## Finding the biaxial strain in the (0001) plane at which GaIn6P7 (R3m) reaches a set mean nearest-neighbour distance

For GaIn6P7 (R3m), the biaxial strain in the (0001) plane is sought that brings the mean nearest-neighbour distance to 2.493 Å, within 0.001 Å, using PBEsol calculations in the unnamed code. Only the settings -2.4, -1.6, -0.8 and 0 % can be computed.

A first calculation at 0 % returns 2.502 Å. The current value is too high, and stretching a crystal usually moves its atoms apart. This points to -0.8 % as the next setting. It gives 2.492 Å. The value falls within the tolerance, and no further runs are needed. Exactly 2.493 Å would follow at about -0.720 %, by interpolation between the runs.